We ask at which pressure the minimum direct gap of BaZrAl2O6 (P4/mmm) reaches 2.639 eV, within 0.007 eV, and answer this with LAK calculations in VASP. Runs are available at 0, 5, 10 and 20 GPa and at no other settings.

The first run, at 0 GPa, gives 2.560 eV.
Because the first run was already at a limit of the range and came out too low, the remaining choices all fall on one side. 5 GPa was next in line and produced 2.600 eV.
From a straight line through the last pair of results, the target should be reached near 9.9 GPa. The nearest setting available to us is 10 GPa, and it yields 2.636 eV.
This is close enough to 2.639 eV to satisfy the tolerance, and the search stops at this point.

We list the complete sequence of runs below, from first to last.

| pressure (GPa) | minimum direct gap (eV) |
|---|---|
| 0 | 2.560 |
| 5 | 2.600 |
| 10 | 2.636 |